# Dependence of the density of WMoO6 (Cmcm) on biaxial strain in the (001) plane

Target: density of WMoO6 (Cmcm) equal to 6.027 g/cm³ (tolerance 0.020 g/cm³). Varied: biaxial strain in the (001) plane. Method: PBEsol, VASP. Runs exist for -4.5, -3, -1.5 and 0 % only. Other settings are not covered.

The first run, at 0 %, gives 5.593 g/cm³. −3 % is chosen next. The value so far is too low, and stretching a crystal usually lowers its density. The run with −3 % gives 5.882 g/cm³.

Fitting a straight line to the last two results puts the target near −4.5 %. The run at −4.5 %, the closest available setting, gives 6.041 g/cm³. The result matches 6.027 g/cm³ within the tolerance. The search ends after three runs.